Finding the strain along [0001] under uniaxial stress that gives ZrSiC2 (R3m) a target mean nearest-neighbour distance

The question is which strain along [0001] under uniaxial stress brings the mean nearest-neighbour distance of ZrSiC2 (R3m) to 1.976 Å within 0.001 Å. I calculate this with PET-MAD-S 1.6+D3(BJ) in UPET. Only the settings 0, +0.75, +1.5 and +2.25 % can be calculated here.

Starting at 0 %, I get 1.967 Å. Because stretching a crystal usually moves its atoms apart and the current value is too low, the next setting to try is +0.75 %. It gives 1.971 Å. From a straight line through the last two points, the target should lie at about +1.69 %. The closest setting I can use is +1.5 %, and it gives 1.976 Å. This is within the tolerance, so I stopped after three runs.